## ZrO2 (P4_2/nmc): setting the band gap with the biaxial strain in the (001) plane

Using G0W0@PBE in VASP 6.6.1, we look for the biaxial strain in the (001) plane that brings the band gap of ZrO2 (P4_2/nmc) to 5.615 eV, with a tolerance of 0.020 eV. The atomic positions and cell shapes were relaxed in advance, using PBEsol. The available settings are limited to -2.4, -1.2, 0, +1.2 and +2.4 %.

At 0 %, the first calculation yields 5.540 eV. Too low so far. To see which way the value moves, we make a second run at -2.4 %, which gives 5.719 eV. The last two runs, joined by a straight line, put the target at roughly -1.0 %. At -1.2 %, the closest setting to that, the result is 5.657 eV. The target of 5.615 eV sits between the results for -1.2 % and 0 %, two neighbouring settings, but neither comes within the tolerance. The search therefore ends with no setting found. The closer result belongs to -1.2 % at 5.657 eV, and a straight line between the two gives about -0.8 % as the point where the target would be met.